Using PBE in VASP 6.6.1, we look for the biaxial strain in its plane that brings the maximum zone-centre phonon frequency without LO shift of TaTeS (single layer) to 307.6 cm⁻¹, within 1.0 cm⁻¹. The set of possible runs is fixed: 0, +1, +2 and +4 %.

The search begins with a run at 0 %, giving 318.8 cm⁻¹.

With the first run at the end of the available range and its result too high, the search can only move one way. Next is +1 %, which gives 313.0 cm⁻¹.

A straight line through the last two runs reaches the target at about +1.9 %. The nearest available setting is +2 %, which gives 306.9 cm⁻¹.

This meets the target of 307.6 cm⁻¹ within the tolerance, so no further runs are needed.